Among 9 films with (010) faces that contain sulfur, which reaches an electron affinity of 4.10 eV to within 0.05 eV? GPAW calculations with PBEsol, one candidate at a time, will tell.

Earlier calculations give the following band gaps for the candidates.

<table>
<tr><th>candidate</th><th>crystal structure</th><th>film</th><th>band gap (eV)</th></tr>
<tr><td>Ge2TeS(010)</td><td>Cm</td><td>10.0 Å</td><td>0.5</td></tr>
<tr><td>Zn2BeSeS2(010)</td><td>Imm2</td><td>22.2 Å</td><td>2.6</td></tr>
<tr><td>BaSeS(010)</td><td>Cc</td><td>9.6 Å</td><td>1.4</td></tr>
<tr><td>AlGa2InS6(010)</td><td>Cm</td><td>7.4 Å</td><td>0.7</td></tr>
<tr><td>YS2(010)</td><td>C2/m</td><td>6.4 Å</td><td>1.6</td></tr>
<tr><td>MgZn3SeS3(010)</td><td>Cm</td><td>3.9 Å</td><td>3.1</td></tr>
<tr><td>BaSnS2(010)</td><td>P2_1/c</td><td>18.1 Å</td><td>1.7</td></tr>
<tr><td>NaBiS2(010)</td><td>Fdd2</td><td>11.6 Å</td><td>0.8</td></tr>
<tr><td>Sn2Pb3S5(010)</td><td>C2/m</td><td>11.7 Å</td><td>0.9</td></tr>
</table>

In earlier results for films with (010) faces that contain sulfur, band gaps and electron affinities mostly move in opposite directions: a larger band gap, a smaller electron affinity. The selection follows this trend.

Sn2Pb3S5(010) comes first and gives 3.32 eV. Too low, so next comes a crystal with a smaller band gap: AlGa2InS6(010), at 0.7 eV. It gives 4.68 eV. The linear estimate is a band gap of about 0.8 eV. Of the remaining candidates, NaBiS2(010) comes closest with 0.8 eV, and it gives 4.07 eV. That is the crystal sought. Search complete after three runs.